To determine the biaxial strain in the (001) plane that gives Mg2ZnO3 (Immm) a density of 4.543 g/cm³ (within 0.020 g/cm³), I performed calculations with PBEsol in VASP 6.6.1. Calculations are available only at the following settings: 0, +1.5, +3 and +4.5 %.

I started the search at 0 %, where the value comes out as 4.733 g/cm³.

The value so far is too high. Since stretching a crystal usually lowers its density, I move to +3 %, which gives 4.532 g/cm³.

With this result inside the tolerance, no further runs are needed. The search took two runs.

By interpolation, the setting that gives exactly 4.543 g/cm³ lies near +2.84 %.